# Ga3In2As3P2 (Imm2): finding the pressure that gives a chosen volume per atom

I looked for the pressure at which Ga3In2As3P2 (Imm2) has a volume per atom of 23.07 Å³, allowing 0.06 Å³ either way, and used PBEsol in VASP for every run. The available settings are 0, 1, 2 and 4 GPa. No runs are possible between or beyond these values.

I began with a run at 0 GPa and got 23.70 Å³. The current value is too high. Pressure lowers the volume per atom, so I chose 1 GPa as the next setting. It gave 23.37 Å³. A linear estimate from the last two runs points to about 1.9 GPa. I used 2 GPa, the closest available setting, and it gave 23.06 Å³. Since this lies within the tolerance, no further runs were needed. The search took three runs in total.